The aim is to find the biaxial strain in the (0001) plane at which MnFe2 (P-3m1) has a density of 8.874 g/cm³, within 0.020 g/cm³. Method: PBEsol in the unnamed code. The available settings are -3, -2, -1 and 0 %, and no others can be run.

At 0 % the result is 8.626 g/cm³. The current value is too low. It is known that stretching a crystal usually lowers its density. This points to -1 %, and the run there gives 8.749 g/cm³.

A straight line through the last two runs reaches the target at about -2.0 %. The nearest available setting is -2 %, which gives 8.870 g/cm³. The result lies within the tolerance, so no further run is needed.